**A target Young's modulus among crystals that contain copper**

A Young's modulus of 112.3 GPa, within 5.0 GPa, is the target for a search among 12 crystals that contain copper. Each candidate is calculated in turn with PBE in the unnamed code. The table below lists the volume per atom of each candidate, taken from earlier calculations.

```json
[
  {"candidate": "Li4CuAgSb2 (R3m)", "volume per atom (Å³)": 17.2},
  {"candidate": "GaCuSeS (Cc)", "volume per atom (Å³)": 20.8},
  {"candidate": "LiCuCl2 (P3m1)", "volume per atom (Å³)": 20.4},
  {"candidate": "LiZrNbCu (Pmm2)", "volume per atom (Å³)": 16.6},
  {"candidate": "NbCu3Se3S (R3m)", "volume per atom (Å³)": 22.8},
  {"candidate": "ScInCu2O4 (P-3m1)", "volume per atom (Å³)": 13.6},
  {"candidate": "BaNaCuO2 (C2/c)", "volume per atom (Å³)": 18.1},
  {"candidate": "HfTiAlCuO6 (R3)", "volume per atom (Å³)": 10.6},
  {"candidate": "InCuSe2 (I-42d)", "volume per atom (Å³)": 25.4},
  {"candidate": "Cu3Se2S (Cmcm)", "volume per atom (Å³)": 19.0},
  {"candidate": "InCu2Sb (P-6m2)", "volume per atom (Å³)": 19.4},
  {"candidate": "LaTi2CuO6 (P4/mmm)", "volume per atom (Å³)": 11.8}
]
```

A trend is known from earlier results for crystals that contain copper: a larger volume per atom mostly goes with a lower Young's modulus. It is applied here to guide the choice.

The first candidate is Li4CuAgSb2, with a calculated Young's modulus of 66.3 GPa.

A smaller volume per atom is sought because the last value is too low. The candidate LaTi2CuO6 (11.8 Å³) is taken and gives 173.4 GPa.

From a straight line through the two most recent points, a volume per atom of about 14.9 Å³ is expected to meet the target. Among those left, ScInCu2O4 (13.6 Å³) is nearest, and its result is 112.2 GPa.

This result is close enough to 112.3 GPa, and the crystal is taken as the one sought. In total, three runs were made.